The aim is a density of states near the Fermi level of 0.352 states/eV per atom for Ta2W2Se5S3 (P3m1), with a tolerance of 0.007 states/eV per atom. The required share of Se replaced by Te is located by a series of r2SCAN calculations in the unnamed plane-wave code. The crystal structures had previously been relaxed with rVV10. The settings considered here are restricted to 0, 20, 60, 80 and 100 %.

At 60 %, a value of 0.458 states/eV per atom is obtained. As the value lies above the target and one run alone does not indicate the trend, 100 % is tried next, giving 0.490 states/eV per atom. As the last step led away from the target, the setting is moved the other way, to 0 %, resulting in 0.352 states/eV per atom. This lies within the tolerance, and the search was concluded after three runs.